This section determines the uniaxial strain along z at which the pressure of AgCl (rock salt) reaches -0.33 GPa, within 0.10 GPa. The answer is obtained from PBEsol calculations in the unnamed code. The available runs are restricted to the settings -3, -2.5, -1.5, -1, -0.5, +0.5, +1, +2, +2.5 and +3 %.

At +1 %, the first run yields -0.54 GPa. The last value was too low. Because stretching a crystal lowers the pressure in it, the search continued at -1 %, where the value is 0.60 GPa.

The last two results, joined by a straight line, reach the target at roughly +0.63 %. At +0.5 %, the nearest available setting, the result is -0.28 GPa. With this result the target of -0.33 GPa is met within the tolerance, and the search ends.